# Progress on adjusting biaxial strain in the (001) plane to bring the Drude plasma energy of SrIr2 (cubic Laves) to a target value

At which biaxial strain in the (001) plane does SrIr2 (cubic Laves) reach a Drude plasma energy of 3.389 eV, within 0.009 eV? We settle this with PBEsol calculations done in the unnamed code. Only the settings -3, -1.5, 0, +1.5 and +3 % are available for runs.

Our first calculation was done at -3 %. It gives 3.580 eV. The first run already used the setting at the end of the range, and its value came out too high. Only settings on one side remain, so the next run used 0 %, which gave 3.370 eV. Since the results at -3 % and 0 % bracket the target, we chose -1.5 %, which lies between them, and obtained 3.414 eV. The search ends without a match. The target, 3.389 eV, falls between the results for the neighbouring settings -1.5 % and 0 %, and both lie outside the tolerance. We report 0 %, with 3.370 eV, as the closest. A linear interpolation suggests the target would be reached at about -0.6 %.